The question addressed here is which of 13 films with (100) faces has an electron affinity of 1.57 eV, within 0.10 eV. The electron affinity is calculated for one candidate at a time with HSE06 in VASP. The crystal structures used in these calculations had previously been relaxed with PBEsol. For each candidate the band gap is known from prior calculations, as set out below.

| candidate | crystal structure | film | band gap (eV) |
|---|---|---|---|
| HfO2(100) | – | 7 Å, O at the surface | 5.251 |
| PdSeS(100) | Pca2_1 | 11.5 Å | 0.579 |
| MgZnO2(100) | Pmmn | 4.5 Å | 1.101 |
| In3SbP2(100) | I-4m2 | 10.8 Å | 1.232 |
| HfWO4(100) | P2_1 | 9.8 Å | 0.860 |
| Si3Ge2Sn(100) | Imm2 | 8.0 Å, H-capped | 1.561 |
| Cu2AgCl3(100) | I-4m2 | 5.7 Å | 2.706 |
| Al5As3P2(100) | I-4m2 | 7.9 Å | 1.843 |
| TeO2(100) | P4_32_12 | 9.6 Å | 3.857 |
| Al3AsP2(100) | Imm2 | 3.9 Å | 2.976 |
| Ba2SrS3(100) | – | 11 Å, Ba at the surface | 2.676 |
| Ga4InAs5(100) | I-4 | 4.6 Å | 1.005 |
| Zn3Hg3Se4S2(100) | – | 11 Å, S at the surface | 1.861 |

The choice of candidates rests on earlier findings for films with (100) faces, according to which their band gaps and electron affinities mostly vary in opposite directions.

The search begins with Al5As3P2(100), for which the calculation gives 4.12 eV. As the result is too high, HfO2(100) is chosen next, its band gap of 5.251 eV being larger. It produces 1.56 eV. With this value the search is complete, as this crystal meets the requirement.